Selecting from crystals that contain silicon by minimum direct gap

Problem: which of 12 crystals that contain silicon has a minimum direct gap of 1.375 eV, within 0.200 eV? We calculate the minimum direct gap one candidate at a time, with PBEsol in Quantum ESPRESSO. Earlier calculations provide one number per candidate, the mean nearest-neighbour distance. The table shows them.

| candidate | mean nearest-neighbour distance (Å) |
|---|---|
| SiPbC2 (P-4m2) | 2.01 |
| SiC (P4_2/mnm) | 1.86 |
| Si3N4 (P6_3/m) | 1.74 |
| SiO2 (Pnma) | 1.65 |
| Si5Ge9 (R3m) | 2.40 |
| Y2SiGeO7 (C2/m) | 1.79 |
| SiGe3 (R-3m) | 2.42 |
| Mg2SiSnN4 (I-4) | 1.89 |
| SiSnC2 (P-4m2) | 1.98 |
| Si2GeSnO8 (P3) | 1.68 |
| ZrSiO4 (Pmmm) | 1.90 |
| SiSe2 (P4_12_12) | 2.27 |

Among crystals that contain silicon, a larger mean nearest-neighbour distance mostly goes with a smaller minimum direct gap. This is known from earlier results. It helps us choose the next candidate. First we take Si2GeSnO8. Its minimum direct gap is 2.954 eV. The result exceeds the target. The next candidate should have a larger mean nearest-neighbour distance. We take ZrSiO4, whose mean nearest-neighbour distance is 1.90 Å, and obtain 1.467 eV. This lies within the tolerance. The search therefore stops at this crystal.